## Search for the strain along [0001] under uniaxial stress that gives Zn2SeS (P3m1) the wanted volume per atom

For Zn2SeS (P3m1), the strain along [0001] under uniaxial stress was sought at which the calculated volume per atom equals 21.724 Å³ within 0.010 Å³. All runs used PET-OMat-S in UPET 0.3.1. Runs are restricted to -2.25, -1.5, -0.75 and 0 %.

At 0 %, the initial value is 21.903 Å³.

Given that stretching a crystal usually gives it more volume, and that the value so far is too high, the next setting is -0.75 %. It gives 21.812 Å³.

The linear estimate based on the last two runs is about -1.48 %. Running at the nearest available setting, -1.5 %, yields 21.725 Å³.

With this value inside the tolerance, the search is complete.